For HfWN2 (P-6m2), the strain along [0001] under uniaxial stress is varied until the density is within 0.02 g/cm³ of 14.78 g/cm³. All runs use PBEsol in GPAW 26.7.0. Runs exist for -1.2, 0, +1.2 and +2.4 % only. Other settings are not covered.

Run 1: 0 %, result 15.00 g/cm³. +1.2 % is chosen next. The value so far is too high, and stretching a crystal usually lowers its density. The run with +1.2 % gives 14.90 g/cm³. A linear estimate based on the last two runs gives +2.6 %. The closest available setting is +2.4 %. It yields 14.79 g/cm³. That lies within the tolerance, so no further runs are made.

Each run is given below, in the sequence in which it was carried out.

| strain (%) | density (g/cm³) |
|---|---|
| 0 | 15.00 |
| 1.2 | 14.90 |
| 2.4 | 14.79 |